Which of 11 crystals of space group R3m that contain sulfur has a minimum direct gap of 2.656 eV, within 0.100 eV? The minimum direct gap is calculated with mBJ in VASP, one candidate at a time. The structures were not relaxed with the same method: that step was done earlier with r2SCAN.

The mean atomic mass is already known for every candidate, as listed below.

```
candidate    mean atomic mass (u)
InCdPS                       72.6
InCdSbS                      95.3
MgZn2S3                      41.9
Zn3CdSeS3                    60.5
MgZn3SeS3                    49.4
Zn3Cd2Se2S3                  67.5
Be4CdS5                      30.9
InCdAsS                      83.6
Zn3HgSeS3                    71.5
Mg4CdS5                      37.0
Cd5Se4S                      91.0
```

Since earlier results for crystals of space group R3m that contain sulfur show the minimum direct gap mostly falling as the mean atomic mass rises, we choose candidates with this in mind.

A calculation for Zn3CdSeS3 comes first and yields 2.993 eV. The result is above the target. The next candidate should have a higher mean atomic mass, so we take Zn3Cd2Se2S3 (67.5 u) and obtain 2.716 eV. This is the crystal we were looking for, so the search ends after two runs.